Starting from 9 crystals that contain tantalum, candidates were calculated one by one with PBEsol in VASP 6.6.1 to find one with a formation energy of -2.90 eV/atom, within 0.10 eV/atom.

Values of the volume per atom were available from earlier calculations for all candidates. They are collected in the table below.

| candidate | structure | volume per atom (Å³) |
|---|---|---|
| Ta2O5 | Pmmn | 13.822 |
| Ta6NbC7 | R-3m | 10.972 |
| Ti2TaVO8 | Cmm2 | 10.610 |
| Zr2Ta2CN | P3m1 | 14.702 |
| Ta2AlAg | Pmmm | 16.649 |
| Ta4V6SiSn | P-3m1 | 14.985 |
| TaNiGe2 | I4/mmm | 14.531 |
| HfTaSi2 | Pmmm | 16.152 |
| TaW2O8 | Amm2 | 11.618 |

For crystals that contain tantalum, earlier results indicated that the formation energy is mostly higher where the volume per atom is larger. This was used to pick candidates.

1. TaNiGe2 was taken as the first candidate. Its formation energy was 0.00 eV/atom.
2. The value exceeded the target, so the search moved to a smaller volume per atom, taking Ti2TaVO8 (10.610 Å³). It gave -2.91 eV/atom.

This crystal satisfied the target within the tolerance, and no further candidates were checked.